Using PBE in CP2K, the pressure was adjusted from run to run to bring the volume per atom of KYS2 (R-3m) to 24.312 Å³, within 0.100 Å³. The available settings are limited to 0, 2, 4 and 6 GPa.

At 0 GPa, the starting point, the result is 26.253 Å³. The value so far is too high. Since pressure lowers the volume per atom, the next run used 4 GPa, which gave 24.282 Å³. That lies close enough to 24.312 Å³, and the search stops after two runs.